Target: a density of 10.938 g/cm³ for AlCo2Pt (Pmmm), within 0.020 g/cm³. The biaxial strain in the (100) plane is varied in MACE-MPA-0 runs with MACE. Calculations can be done at -1.6, -0.8, 0, +0.8 and +1.6 % and at no other settings.

The first run, at 0 %, gives 11.044 g/cm³. The current result is too high. This points to +0.8 %, because stretching a crystal usually lowers its density, and the run at +0.8 % gives 10.928 g/cm³. That is close enough to the target of 10.938 g/cm³, and the search stops after two runs. By interpolation between runs, the value 10.938 g/cm³ falls at about +0.731 %.